The aim was to find the strain along [100] under uniaxial stress at which the minimum optical phonon frequency of LiGaO2 (P4/mmm) reached 163.1 cm⁻¹, within 2.0 cm⁻¹. This was determined by calculations with PBEsol in VASP. Runs were possible only at the following settings: -3.6, -2.4, -1.2 and 0 %.

At -1.2 %, the initial calculation yielded 145.6 cm⁻¹. This was lower than the target. A single result did not show in which direction to move, so the calculation was repeated at 0 %, which gave 126.4 cm⁻¹.

From a linear estimate based on the last two runs, the target was expected at about -2.3 %. The next run, at -2.4 %, gave 162.0 cm⁻¹. This value satisfied the tolerance set for the target, and the search finished after three runs in total.